### Searching crystals that contain silicon for a given Debye temperature

Which of 12 crystals that contain silicon has a Debye temperature of 589.1 K, within 20.0 K? The Debye temperature was calculated for one candidate at a time with PBE in the unnamed plane-wave code. The table below gives, for each candidate, the mean nearest-neighbour distance obtained in earlier calculations.

```
candidate,structure,mean nearest-neighbour distance (Å)
VSi2,P6_422,2.4895
ZrHfSiGeO8,Pmmm,1.9394
Mg2SiGeO6,R3,1.8670
TiNiSi,half-Heusler,2.4151
MgCu2SiS4,Pmn2_1,2.2328
Si2N2O,Cmc2_1,1.6769
ZrSi2,Cmcm,2.5840
SrAl2GaSi,P-3m1,2.7014
SrSi2,P4_332,2.6894
BaSrSi4,C222_1,2.7136
Si14Ge4SnC,P1,2.2687
SiSn3C4,P-43m,2.0342
```

The selection is guided by earlier results for crystals that contain silicon: in these, a larger mean nearest-neighbour distance mostly goes with a lower Debye temperature.

A first calculation on SrAl2GaSi yields 319.1 K.

To raise the result, a candidate with a smaller mean nearest-neighbour distance is needed. MgCu2SiS4, at 2.2328 Å, gives 367.5 K.

The next candidate is Mg2SiGeO6, selected for its smaller mean nearest-neighbour distance of 1.8670 Å, since the previous value was too low. Its result is 766.5 K.

Linear estimate from the last two results: a mean nearest-neighbour distance of about 2.0296 Å. The closest remaining candidate is SiSn3C4, at 2.0342 Å. It gives 543.1 K.

Linear estimate from the last two points: target at a mean nearest-neighbour distance of about 1.9998 Å. Closest remaining candidate: ZrHfSiGeO8, at 1.9394 Å. Result: 598.6 K.

The result falls within the tolerance, so this crystal is the one that was looked for, and the search ends after five runs.